At which share of Ga replaced by Al does the lattice parameter c of Ga2O3 (C2/m) come to 5.77 Å, within 0.01 Å? Calculations with PBEsol in the unnamed code are used to answer this. Only the following settings can be computed: 0, 25, 50, 75 and 100 %.

At 50 %, the first calculation gives 5.71 Å.

This is below the target, and one run does not show which direction raises it, so a second run is made at 75 %. It gives 5.68 Å.

A straight line through the last two runs reaches the target at about 0 %. The nearest available setting is 0 %, which gives 5.81 Å.

From a straight line through the two latest points, the target lies at about 23 %. At 25 %, the nearest setting, the result is 5.77 Å.

This is within the tolerance, and the search ends here.

The table below lists all runs described above in the order they were performed.

| share replaced (%) | c (Å) |
|---|---|
| 50 | 5.71 |
| 75 | 5.68 |
| 0 | 5.81 |
| 25 | 5.77 |